## Which of the crystals that contain hafnium has the target formation energy?

This search covers 10 crystals that contain hafnium. The goal is a formation energy of -3.309 eV/atom within 0.100 eV/atom, and we calculate candidates one at a time using MACE-MPA-0 in MACE.

We already have the mean nearest-neighbour distance for all candidates from earlier calculations. Here they are:

```
candidate          mean nearest-neighbour distance (Å)
ZrHfNb2O8 (Amm2)                                 2.062
Hf2SiC (Pmc2_1)                                  2.302
ZrHfPtP (P2_1/m)                                 2.603
HfP (P6_3/mmc)                                   2.585
HfNbN (P3m1)                                     2.213
Hf2GeSnO8 (Cmm2)                                 1.994
HfCoNi2Si4 (Pm)                                  2.339
HfTi2O6 (C2)                                     1.843
ZrHf3Si4 (Pc)                                    2.566
HfSiGeSnO8 (Cmm2)                                1.874
```

Past results for crystals that contain hafnium point the way: a larger mean nearest-neighbour distance has mostly come with a higher formation energy, and the choice follows from that. The search begins with Hf2GeSnO8. Its formation energy is -2.696 eV/atom. The value lies above the target, and HfTi2O6, whose mean nearest-neighbour distance of 1.843 Å is smaller, is tried next. The result is -3.271 eV/atom. This crystal meets the requirement, which finishes the search after two runs.